Finding a crystal with a chosen band gap among crystals that contain barium

The band gap should be 2.83 eV, within 0.10 eV. Candidates: 11 crystals that contain barium, calculated in turn with PBE in GPAW. All geometries come from a prior relaxation with PBEsol.

Each candidate's mean atomic mass is known in advance, as follows:

```
candidate    structure  mean atomic mass (u)
BaZrP2O8         P-3m1                 34.87
BaTaIr6Si4      P6/mmm                132.00
BaLiAgGeSe4        I-4                 80.08
BaZrPb2O7         Imma                 68.63
Ba2SeS          P4/mmm                 96.42
Ba2SeSO6            Pm                 48.17
BaSrZrTiO6        P4/n                 46.00
Ba2ZrTiO6         Amm2                 50.97
Ba6SiGeO10       I-42m                 60.26
BaFe2As2        I4/mmm                 79.77
BaTi2PbO6         Imm2                 53.63
```

The choice of candidates follows a trend seen earlier for crystals that contain barium. Those with a higher mean atomic mass mostly have a smaller band gap.

Starting with BaLiAgGeSe4: 0.64 eV.

Too low. BaZrP2O8, whose mean atomic mass is 34.87 u, is lower in mean atomic mass and gives 4.02 eV.

Drawing a straight line through the last two results gives about 50.79 u for the mean atomic mass. Of those left, Ba2ZrTiO6 (50.97 u) is nearest: 2.81 eV.

That is within the tolerance around the target of 2.83 eV, so this crystal is the answer. The search took three runs.